Among 17 crystals that contain bismuth, we look for one with a maximum zone-centre phonon frequency without LO shift of 241.8 cm⁻¹ within 20.0 cm⁻¹. The maximum zone-centre phonon frequency without LO shift is calculated for one candidate at a time with MACE-MPA-0 in MACE 0.3.16. The candidates and their known mean atomic masses are listed below.

| candidate | mean atomic mass (u) |
|---|---|
| ScBiTeO2 (I4mm) | 83 |
| LaLuBiAs (R3m) | 149 |
| In2BiSb (R3m) | 140 |
| ZrCoBi (half-Heusler) | 120 |
| CuBiO2 (P3m1) | 76 |
| KZr2BiO6 (I-42m) | 53 |
| KHf2BiSe6 (P4/mmm) | 108 |
| CsRbAgBiCl6 (F-43m) | 75 |
| KBiTe2 (R-3m) | 126 |
| MnPtBi (P4_2/mmc) | 153 |
| NbSi2BiO8 (I-4m2) | 41 |
| AgBiO2 (C2/c) | 87 |
| FeRuBi2O6 (C2/m) | 67 |
| KRu2BiO6 (P4/mmm) | 55 |
| Al2Ga2Bi2S9 (Pbam) | 60 |
| FeIrBi2O6 (P4mm) | 76 |
| NaBiO2 (P2_1/m) | 66 |

We rely on a trend found in earlier results for crystals that contain bismuth. A higher mean atomic mass there mostly comes with a lower maximum zone-centre phonon frequency without LO shift. This trend informs which candidate to try. The first calculation, for NbSi2BiO8, gives 983.7 cm⁻¹. Since the value is too high, LaLuBiAs is taken next for its higher mean atomic mass of 149 u. The result is 150.7 cm⁻¹. Drawing a straight line through the last two results gives a mean atomic mass near 137 u. In2BiSb, with a mean atomic mass of 140 u, is the nearest candidate left and yields 162.0 cm⁻¹. Too low a result calls for a lower mean atomic mass. The candidate ZrCoBi, at 120 u, gives 222.2 cm⁻¹. This crystal meets the target within the tolerance. The search is complete.